Using CP2K 2026.2 with optB88-vdW, I searched for the pressure at which the minimum direct gap of Zr4HfO10 (Immm) comes to 3.640 eV, within 0.007 eV. The geometries used here were relaxed with r2SCAN first. For this check, the available settings are 0, 3, 6 and 12 GPa, so the answer has to come from one of those.

First run at 0 GPa: 3.511 eV. The value from the first run is too low, and that run used the end setting of the range. So the only settings worth trying are on the opposite side. With 6 GPa the result is 3.579 eV. The last two runs, joined by a straight line, hit the target at roughly 11.4 GPa. 12 GPa is the nearest setting I can use, and it gives 3.642 eV. Close enough to the target of 3.640 eV. Done after three runs.